The aim was to find the biaxial strain in the (110) plane at which the density of Cr3Si (Fm-3m) reached 6.555 g/cm³, within 0.009 g/cm³. Each run was a MACE-MPA-0 calculation in MACE. Runs were possible only at 0, +1, +2 and +3 %.

At 0 %, the first result was 6.731 g/cm³.
The last value was too high. The next setting, +1 %, was taken from the side indicated by the fact that stretching a crystal usually lowers its density, and the run gave 6.670 g/cm³.
From the last two runs, a linear estimate placed the target near +2.9 %. The closest setting that could be used was +3 %, where the value was 6.553 g/cm³.
The result matched the target of 6.555 g/cm³ within the tolerance, and no further runs were made.